## Selecting by longitudinal speed of sound from a set of crystals of space group Pmm2 that contain nitrogen

Among 11 crystals of space group Pmm2 that contain nitrogen, one with a longitudinal speed of sound of 7.4 km/s, within 0.1 km/s, is to be found. Candidates are calculated one by one with PET-MAD-S 1.6 in UPET 0.3.1. To guide the search, we use the mean atomic mass of each candidate, which is already available:

| candidate | mean atomic mass (u) |
|---|---|
| Ti3Mo5N8 | 46.0 |
| HfTi2MoN4 | 53.3 |
| TiWCN | 64.4 |
| HfTi2VN4 | 47.6 |
| YScIn2N4 | 52.4 |
| HfNbN2 | 74.9 |
| WMoSiN | 80.5 |
| AlGaPN | 35.4 |
| ZrHf3CN3 | 85.1 |
| TiNbN2 | 42.2 |
| HfNb2MoN4 | 64.5 |

Earlier calculations on crystals of space group Pmm2 that contain nitrogen show that the longitudinal speed of sound mostly decreases as the mean atomic mass increases. This rule, which we apply only to crystals of space group Pmm2 that contain nitrogen, guides the choice.

For the first candidate, HfTi2MoN4, we obtain a longitudinal speed of sound of 7.6 km/s.

We are above the target, so we move to HfNb2MoN4, with a higher mean atomic mass of 64.5 u. Its result is 7.0 km/s.

Too low. We therefore choose TiWCN, whose mean atomic mass is lower (64.4 u), and find 7.4 km/s.

This is the crystal we were looking for, so the search ends after three runs.